I want to find the biaxial strain in the (001) plane at which In5AsP4 (I-4m2) has a density of 4.934 g/cm³, to within 0.006 g/cm³. The runs use PBE+D4 in CP2K 2026.2. The setup allows runs at -1.5, -0.75, 0, +0.75 and +1.5 %, with no settings in between or beyond these.

First run: at 0 %, the value is 4.866 g/cm³. So far the result is too low. It is known that stretching a crystal usually lowers its density. That points to −1.5 % as the next setting, and it gives 4.933 g/cm³. The result is within the tolerance, so no further runs are needed. The search took two runs in total.